This section follows a search for the share of Si replaced by Ge that gives Si (P6_3/mmc) a mean nearest-neighbour distance of 2.449 Å, within 0.005 Å, the mean nearest-neighbour distance being calculated with PET-OMAD-S in UPET. The calculations, however, can be carried out only at the settings 0, 25, 50, 75 and 100 %, and the answer must therefore be sought among these values.

At 0 %, the starting point, the result is 2.348 Å. Since the first run used a boundary setting and fell short of the target, there was no choice about the direction in which to proceed. The following run, with 25 %, gave 2.366 Å. The direction was right but the step too small, so the next run is made further on, at 50 %, and gives 2.393 Å. The last step went the right way but not far enough, so the next run goes further, to 75 %. It gives 2.416 Å. This is closer, though not yet close enough, so we continue in the same direction to 100 %, where the result is 2.451 Å. That is close enough to 2.449 Å, so no further run is needed.